Identifying a crystal with a set density among crystals that contain gold

One at a time, 14 crystals that contain gold are calculated with LDA in GPAW until one gives a density of 18.05 g/cm³ within 0.30 g/cm³. The table below lists the known mean atomic mass of every candidate.

```
candidate              mean atomic mass (u)
Au3Sn (P-6m2)                           177
ZnGaAu (half-Heusler)                   111
NaAu2 (P6/mmm)                          139
CuAu (P4/mmm)                           130
Ta3Au (Pm-3n)                           185
Nb3Au5 (Im-3m)                          158
BaAuAs (P-6m2)                          136
InAuSn2 (P-3m1)                         137
Li2AgAuSn2 (P-6m2)                       93
YAu3 (Cu3Au type)                       170
ScHfGaAu (F-43m)                        123
Mg2AgAu (Heusler)                        88
LuAuSn (P6_3mc)                         164
Mg2AgAu (P4/mmm)                         88
```

Among crystals that contain gold, a higher mean atomic mass has mostly gone with a higher density in earlier results. The choice of candidates follows this trend.

The first candidate, BaAuAs, gives a density of 8.68 g/cm³. A higher mean atomic mass is needed, and Ta3Au (185 u) is calculated next, returning 18.06 g/cm³. With this, the crystal sought is found after two runs.